## Finding the pressure that gives V (bcc) a target volume per atom

At which pressure does the volume per atom of V (bcc) reach 12.498 Å³, within 0.030 Å³? We answer this with PBEsol calculations in Quantum ESPRESSO. Keep in mind that runs are possible only at 0, 2.5, 5, 7.5 and 10 GPa.

We begin with 0 GPa, which gives 12.959 Å³. The current value is too high, and since pressure lowers the volume per atom, we choose 5 GPa for the next run. It yields 12.646 Å³. Fitting a straight line through the last two results gives about 7.4 GPa. The next run is at 7.5 GPa, as close as we can get, and it gives 12.502 Å³. Since this lies within the tolerance, we stop here.